Finding a crystal with a given density among crystals that contain copper

The question was which of 13 crystals that contain copper reaches a density of 7.951 g/cm³ within 0.300 g/cm³, and we answered it by calculating one candidate at a time with PBE in CP2K 2026.2. Below, each candidate is shown with its known mean atomic mass.

```
candidate	structure	mean atomic mass (u)
AlCoCu	Pmmm	49.82
TiCu	R-3m	55.71
NiCuAgPt	Pmmm	106.30
Al3Cu	Cmmm	36.12
Al2CuAg	P2/m	56.34
TiAlCu	P3m1	46.13
AlGaCu6	Pmm2	59.75
Al3Cu2Rh	Fmm2	51.82
LuCu2Si2	I4/mmm	71.65
NaCu4Se3	P4/mmm	64.26
MgCu2S2	P-4m2	43.10
AlCuPt2	P4/mmm	120.17
Y2CuS4	I4/mmm	52.80
```

Earlier results for crystals that contain copper show that those with a higher mean atomic mass mostly have a higher density, which guides the choice among these candidates.

1. A first calculation for Al3Cu yields a density of 3.968 g/cm³.
2. The value is below the target, and the next candidate therefore has a higher mean atomic mass. For LuCu2Si2, with 71.65 u, the result is 7.687 g/cm³.

The result falls within the tolerance, so this is the crystal the search was looking for.